Looking through crystals that contain sulfur to match a required minimum direct gap

The task was to find which of 13 crystals that contain sulfur had a minimum direct gap of 1.3 eV, within 0.1 eV. The minimum direct gap was calculated with r2SCAN in VASP for one candidate at a time. For the geometry, structures that had previously been relaxed with PBEsol were used. For all candidates, the mean atomic mass was already available, as shown in the table.

```
candidate    structure  mean atomic mass (u)
Cd3PbS4            R3m                  84.1
MgCd3S4         P2_1/m                  61.2
ZnCd4Se2S3        Imm2                  76.9
ZnS           wurtzite                  48.7
WSnS5               C2                  66.1
TiP2S6            Fdd2                  33.6
NaS              P-62m                  27.5
InAgTeS     I2_12_12_1                  95.6
MgHgS2             R3m                  72.3
MgCdS2             R3m                  50.2
KYS2              R-3m                  48.0
Pb3Te2S         I4/mmm                 151.5
AlAgSeS             Cc                  61.5
```

Earlier results showed a trend for crystals that contain sulfur: those with a higher mean atomic mass mostly had a smaller minimum direct gap. This guided which candidate was tried.

The first calculation was for NaS, and the result was 2.1 eV.

The value was too high. The next candidate therefore had a higher mean atomic mass: MgCdS2, with 50.2 u, which gave 2.5 eV.

Contrary to the rule of thumb, the result for MgCdS2 was further from the target. So the mean atomic mass was not all that counted, and I carried on with the search. Because the result was too high, the search turned to a higher mean atomic mass. InAgTeS, with a mean atomic mass of 95.6 u, gave 0.6 eV.

A straight line through the last two results put the target at a mean atomic mass of about 78.9 u. Of the remaining candidates, ZnCd4Se2S3 came closest, with 76.9 u, and it gave 1.3 eV.

This crystal was therefore the one sought, found after four runs.